Among 9 copper-doped crystals that contain oxygen, which has a substitution energy of 0.80 eV? We accept a deviation of 0.10 eV. The substitution energy comes from PET-OMat-S+D3(BJ) calculations in UPET, one candidate at a time. Each candidate's distance to the site's neighbours, taken from earlier calculations:

\begin{tabular}{lrrr}
\hline
candidate & crystal structure & defect & mean distance to neighbours (Å) \\
\hline
Na3AgO & Pm-3m & Cu-doped, cell of 35 atoms & 3.20 \\
ScZnAlO4 & R3m & Cu-doped, cell of 28 atoms & 1.98 \\
Zn2PHO5 & P-1 & Cu-doped, cell of 36 atoms & 2.05 \\
Mg3ZnO4 & Pm-3m & Cu-doped, cell of 32 atoms & 2.14 \\
ZnCdO2 & P3m1 & Cu-doped, −2.4\% biaxial strain in the (0001) plane, cell of 36 atoms & 1.99 \\
MgZnO2 & P2 & Cu-doped, cell of 32 atoms & 2.14 \\
MgZn4O5 & I4/mmm & Cu-doped, cell of 50 atoms & 2.15 \\
MgZnH4O4 & C2/m & Cu-doped, cell of 40 atoms & 2.13 \\
MgZnGeO4 & Imma & Cu-doped, cell of 28 atoms & 2.09 \\
\hline
\end{tabular}

Earlier results for copper-doped crystals that contain oxygen link the two properties: a larger distance to the site's neighbours usually means a lower substitution energy. We use this to choose.

First comes Cu-doped Mg3ZnO4, with a result of 5.30 eV. The result exceeds the target, so a larger distance to the site's neighbours is needed. Cu-doped Na3AgO has 3.20 Å and gives 0.84 eV. That matches the target of 0.80 eV. The search ends here.